### Crystals of four elements: screening for a target maximum zone-centre phonon frequency without LO shift

This entry records a search among 9 crystals of four elements for one with a maximum zone-centre phonon frequency without LO shift of 843 cm⁻¹, to within 20 cm⁻¹. Candidates are calculated one after another using SevenNet-0 in SevenNet. From previous calculations, the following values of the volume per atom are known for the candidates.

```
candidate   structure  volume per atom (Å³)
Lu3Si5N9O        Pbcm                11.677
Li2TiWO6       P4/mmm                11.719
ZrTi2TaO8        Cmm2                11.762
Rb2SrCaBr6     P2_1/c                38.194
K2NbVO6         Fm-3m                12.369
ScTaMnCo         P4mm                14.389
Li2HfWO6           R3                11.062
TaPb2BiO6      P4/mmm                15.693
Al4AgPtRu2       R-3m                14.300
```

For crystals of four elements, previous results indicate that the maximum zone-centre phonon frequency without LO shift is mostly lower when the volume per atom is larger. This is used to order the candidates.

The search began with ZrTi2TaO8. Its maximum zone-centre phonon frequency without LO shift came out as 683 cm⁻¹. As the value is too low, the search moved to a smaller volume per atom, choosing Li2HfWO6 (11.062 Å³). The calculation gave 838 cm⁻¹. With a result of 838 cm⁻¹, Li2HfWO6 lies within the tolerance. In total, two runs were needed.